Thickness of a film with (100) faces as a control parameter for the electron affinity of Zn5Te4Se (I-4)

This protocol describes a search for the thickness of a film with (100) faces at which the electron affinity of Zn5Te4Se (I-4) equals 4.01 eV within 0.02 eV. All runs use PBE in CP2K. Before these calculations, all structures were relaxed with PBEsol. For this question, only the settings 4.7, 9.5, 14.2 and 18.9 Å are open to us in the runs.

The first run, at 14.2 Å, gives 3.94 eV. The value is below the target. A single run does not show the direction, so we try 9.5 Å next and obtain 3.80 eV.

The direction was wrong. We therefore go to 18.9 Å, on the opposite side, and obtain 4.00 eV. With 4.00 eV at 18.9 Å, the target of 4.01 eV is reached. In total, three runs were needed.